There are 16 crystals of space group Immm that contain oxygen to choose from, and the target is a Debye temperature of 628 K, within 10 K. Each candidate gets its own SevenNet-0 calculation in SevenNet 0.13.0.

Earlier calculations already give the mean nearest-neighbour distance of each candidate, as the table shows.

| candidate | mean nearest-neighbour distance (Å) |
|---|---|
| Li2Ag2SO | 2.12 |
| TaNbAl2O8 | 1.95 |
| ZrHf3O8 | 2.10 |
| HfSi2GeO8 | 1.84 |
| Nb3VO8 | 2.03 |
| ZrNb2O6 | 2.17 |
| Y2TaP3O | 2.42 |
| Sc2TaNbO8 | 2.01 |
| Mg4CdO5 | 2.12 |
| SiGeSn2O8 | 1.88 |
| VSn3O8 | 2.02 |
| Hf2TiO6 | 2.13 |
| LuTa2AlO8 | 1.97 |
| HfSiSn2O8 | 1.92 |
| NbVSn2O8 | 2.02 |
| TiNbV2O8 | 1.98 |

Guided by earlier results for crystals of space group Immm that contain oxygen, the search relies on the finding that those with a larger mean nearest-neighbour distance mostly show a lower Debye temperature. Starting with HfSi2GeO8, the calculation gives 699 K. Too high, then. Next is HfSiSn2O8, whose mean nearest-neighbour distance of 1.92 Å is larger, and it yields 525 K. A straight line through the last two results puts the target at a mean nearest-neighbour distance of about 1.87 Å. Of the candidates left, SiGeSn2O8 comes nearest (1.88 Å), and it gives 634 K. This is the crystal the search was looking for, found after three runs.